The aim is to find, among 13 crystals of space group P3m1 that contain antimony, one with an elastic constant C11 of 70.1 GPa to within 2.0 GPa. Candidates are calculated one after another using MACE-MPA-0 in MACE. Known from earlier calculations, the volume per atom of the candidates is as follows.

```
candidate     volume per atom (Å³)
Al3SbAs2                      25.2
Ga6Sb2P3N                     21.9
AuPd2SnSb                     20.3
AlGa4In3Sb8                   32.1
BaCd2SbP                      29.7
Ga8Sb3As3P2                   25.3
Ga4In4Sb3As5                  29.1
AlGa3SbN3                     15.4
Al6Sb2As3P                    19.6
Al4B4Sb5As3                   21.7
In2Au4Pd3Sb3                  23.7
CaZn2SbAs                     23.9
Al3SbAsP                      24.2
```

For crystals of space group P3m1 that contain antimony, earlier results indicate that the elastic constant C11 is mostly lower where the volume per atom is larger. This trend guides the choice. For the first candidate, Ga6Sb2P3N, the elastic constant C11 comes out as 79.3 GPa. Because the last result is too high, In2Au4Pd3Sb3 is chosen next for its larger volume per atom, 23.7 Å³. It yields 70.0 GPa. The result matches the target of 70.1 GPa within the tolerance, so this is the crystal that was looked for.